We are looking for a surface energy of 1.581 J/m², within 0.080 J/m², among 13 films with (111) faces. The surface energy is calculated for one crystal at a time, with PBEsol in VASP.

For each candidate, the mean nearest-neighbour distance is known from earlier calculations and is shown in the table.

```
candidate   crystal structure    film  mean nearest-neighbour distance (Å)
MnNi3(111)         Cu3Au type   6.1 Å                                2.451
Na2Te(111)       antifluorite   8.4 Å                                3.099
PtSn2(111)           fluorite   7.4 Å                                2.769
Co(111)                   fcc  18.0 Å                                2.421
Li2O(111)        antifluorite  15.9 Å                                1.983
Al2Cu(111)       antifluorite  13.2 Å                                2.457
PdSb2(111)               Pa-3   3.7 Å                                2.780
LiAl3(111)         Cu3Au type  11.6 Å                                2.800
TiPt3(111)         Cu3Au type   9.0 Å                                2.626
Mg2Ge(111)       antifluorite   7.4 Å                                2.715
Ti2Ni(111)       antifluorite  13.3 Å                                2.480
NiAs2(111)           fluorite  13.4 Å                                2.481
Fe(111)                   fcc   3.9 Å                                2.292
```

For films with (111) faces, earlier results show the mean nearest-neighbour distance and the surface energy mostly moving in opposite directions, so a larger mean nearest-neighbour distance suggests a lower surface energy. That guides our choice.

1. First up is Fe(111), with a result of 2.887 J/m².
2. Too high a result points to a larger mean nearest-neighbour distance, and Mg2Ge(111), at 2.715 Å, is calculated next, yielding 0.655 J/m².
3. A linear estimate from the last two results suggests a mean nearest-neighbour distance of roughly 2.540 Å. We take NiAs2(111), whose mean nearest-neighbour distance of 2.481 Å is nearest, and get 0.747 J/m².
4. Being below the target, the result points to a smaller mean nearest-neighbour distance. For Co(111) (mean nearest-neighbour distance 2.421 Å), the calculation gave 2.484 J/m².
5. That's above the target. Next is Ti2Ni(111), whose mean nearest-neighbour distance is larger at 2.480 Å, and it gives 1.569 J/m².

This crystal fits the target, and the search is done.